Adjusting the mean nearest-neighbour distance of ZrSiO4 (I4_1/a) by biaxial strain in the (100) plane

This section follows a search for the biaxial strain in the (100) plane at which the mean nearest-neighbour distance of ZrSiO4 (I4_1/a) equals 1.732 Å within 0.001 Å, using PET-OMAD-S in UPET. The calculations can only be run at the following settings: -2, -1, 0, +1 and +2 %.

At 0 %, the starting point, the result is 1.739 Å.

As stretching a crystal usually moves its atoms apart, and the present value is too high, the search moves towards -2 %. With this setting we obtain 1.732 Å. This agrees with the target within the tolerance, which concludes the search.